# Matching a required maximum zone-centre phonon frequency without LO shift among crystals of three elements

Here the task is to find, among 12 crystals of three elements, a crystal with a maximum zone-centre phonon frequency without LO shift of 453.87 cm⁻¹, within 10.00 cm⁻¹. The maximum zone-centre phonon frequency without LO shift is calculated in VASP with PBE, candidate by candidate.

The table below lists the bulk modulus of each candidate, taken from calculations made earlier.

| candidate | bulk modulus (GPa) |
|---|---|
| LiCrRu2 (Heusler) | 211 |
| Sc3AlC (Pm-3m) | 101 |
| Li2LuMg (Heusler) | 31 |
| ZrTiN2 (P4/mmm) | 256 |
| MgSiO3 (R-3) | 191 |
| VNiSi (half-Heusler) | 167 |
| AlAgTe2 (P-3m1) | 53 |
| BaMg2P2 (P-3m1) | 51 |
| Mg3ZnO4 (P4/mmm) | 156 |
| ZrTaSi2 (R-3m) | 135 |
| Cd2Sn3O8 (C2/m) | 103 |
| AgHgO (half-Heusler) | 81 |

Previous results for crystals of three elements show bulk modulus and maximum zone-centre phonon frequency without LO shift rising mostly together, those with a higher bulk modulus having a higher maximum zone-centre phonon frequency without LO shift. This guides the selection.

For AlAgTe2, the first candidate, the calculated maximum zone-centre phonon frequency without LO shift is 263.32 cm⁻¹. To raise the value, a crystal with a higher bulk modulus is needed. Cd2Sn3O8, with 103 GPa, gives 614.68 cm⁻¹. A straight line through the last two results suggests a bulk modulus near 80 GPa. AgHgO, at 81 GPa, is the nearest remaining candidate and yields 122.06 cm⁻¹. The last two results, joined by a straight line, point to a bulk modulus of about 96 GPa. The next candidate is Sc3AlC, whose bulk modulus of 101 GPa comes closest, and it gives 449.50 cm⁻¹. The search ends with Sc3AlC, whose value of 449.50 cm⁻¹ lies within the tolerance, after four runs.